# Search over pressure for a chosen lattice parameter a in CoPd (R-3m)

Runs with MEAM in LAMMPS are used to locate the pressure at which the lattice parameter a of CoPd (R-3m) equals 2.645 Å, within 0.003 Å. Only the following settings are open for runs: 0, 3, 6, 9 and 12 GPa.

At 3 GPa the first run gives 2.670 Å. With the value too high, 6 GPa is taken next, since pressure usually shortens the lattice parameters. Obtained: 2.657 Å. The last two runs, joined by a straight line, put the target near 8.8 GPa. At 9 GPa, the nearest setting, the result is 2.645 Å. That meets the target 2.645 Å within tolerance. Search stopped after three runs.